# PbGeO3 (cubic perovskite): finding the strain along [001] under uniaxial stress that gives the wanted transverse strain

Here we look for a strain along [001] under uniaxial stress that brings the transverse strain of PbGeO3 (cubic perovskite) to -0.3 %. The tolerance is 0.1 %. The runs use PBEsol+D3 in GPAW 26.7.0. The calculations can be done at -2, -1, +1 and +2 %. No other settings are available.

First run: at +2 %, we get -0.6 %. With the value too low, we look to what we know: a crystal that is stretched in one direction usually shrinks across it. This points to -1 %, which gives 0.3 %.

The linear estimate from the last two runs is about +1.0 %. The nearest setting is +1 %. There we get -0.3 %. That is within the tolerance, so the search stops here.

The following table sums up the runs. Rows follow the order in which they were made.

```
strain (%)  transverse strain (%)
2                            -0.6
-1                            0.3
1                            -0.3
```